Data on CdHgPCl (Pmm2): band gap versus biaxial strain in the (010) plane

This section follows a search for the biaxial strain in the (010) plane that brings the band gap of CdHgPCl (Pmm2) to 1.606 eV, with a tolerance of 0.010 eV, based on HSE06@PBE runs in GPAW 26.7.0. Before these calculations, all structures were relaxed with PBE. Runs are available at -2.4, -1.2, 0, +1.2 and +2.4 % and at no other settings, which means the setting in question can only be one of these.

The first run, at +1.2 %, gives 1.661 eV. As the result is too high and the direction of change is not yet known, the next run is placed at 0 %, which yields 1.613 eV. The result is within the tolerance of the target, which concludes the search.